At which share of In replaced by Al does the density of In2CO (P3m1) come to 3.1 g/cm³, within 0.2 g/cm³? Calculations with SevenNet-0 in SevenNet answer this. Keep in mind that calculations are possible at 0, 25, 50, 75 and 100 % only.

The search begins at 25 %, which gives 5.6 g/cm³. Next, to find out which way to move from a value that is too high, we run at 75 %: 4.1 g/cm³. Right direction, but not far enough yet. A run at 100 % gives 3.2 g/cm³. This result lies within the tolerance, and the search ends here.